**Finding the biaxial strain in the (111) plane that gives ZnNi2O4 (spinel) a wanted density**

The question is which biaxial strain in the (111) plane gives ZnNi2O4 (spinel) a density of 5.49 g/cm³, to within 0.01 g/cm³, and it is answered by MACE-MPA-0 calculations in MACE. Calculations are available only at 0, +1.2, +2.4 and +3.6 %, so the answer has to be chosen from among these settings.

The search opens with a run at 0 %, which gives 5.72 g/cm³.

We know that stretching a crystal usually lowers its density. With the value so far too high, this tells us to continue with +2.4 %, and that run yields 5.56 g/cm³.

Taking the last two runs as points on a straight line puts the target at roughly +3.4 %. Running at +3.6 %, as near to that as the settings allow, gives 5.49 g/cm³.

That is close enough to the target, and the search is complete after three runs.